Target: a transverse strain of 0.213 % for AlGa3SbAs3 (Cm), within 0.040 %. The setting varied is strain along [001] under uniaxial stress, and each run is carried out with PBEsol in VASP 6.6.1. No intermediate settings are available, as runs are limited to -1.6, -0.8, +0.8 and +1.6 %.

We start at +0.8 %, which gives -0.191 %.

At this point the result is too low. It is known that a crystal that is stretched in one direction usually shrinks across it, so the search moves to -1.6 %, obtaining 0.396 %.

The last two runs, joined by a straight line, point to about -0.85 %. Running at the nearest available setting, -0.8 %, gives 0.193 %.

The result is close enough to 0.213 %, and the search stops here after three runs.